The question addressed here is which strain along [110] under uniaxial stress yields a band gap of 3.630 eV for BaSrHf2O6 (P4/mmm), within 0.005 eV. It is answered by PBE calculations in CP2K. All calculations were performed on structures previously relaxed with LDA. Runs are possible at -1.5, -1, -0.5 and 0 % only, and no other settings were considered.

A first run at 0 % gives 3.734 eV. With the first run placed at the extreme setting and its value too high, all remaining candidates lay on one side. Of these, -0.5 % was calculated next and yielded 3.699 eV.

The straight line through the two latest values crosses the target at roughly -1.49 %. Accordingly, -1.5 % is chosen as the nearest available setting, and 3.627 eV is obtained. The target value, 3.630 eV, is thus reached within the tolerance, and the search was stopped.